Calculations with PBEsol, run in SIESTA, were used to find the biaxial strain in the (010) plane that brings the in-plane stress of Mg2As2O7 (C2/m) to 1.9 GPa, allowing a deviation of 0.4 GPa. Calculations for this entry are available only at -3, -1.5, +1.5 and +3 %.

Starting at −1.5 %, the calculation gives −2.1 GPa. The value so far is too low, and since more stretching needs more tensile stress, the next setting to try is +3 %, which gives 4.4 GPa. A linear estimate from the last two results puts the target near +1.3 %, so the next run is at +1.5 %, the closest setting available, and gives 2.2 GPa. The value is close enough to the target of 1.9 GPa, which ends the search after three runs.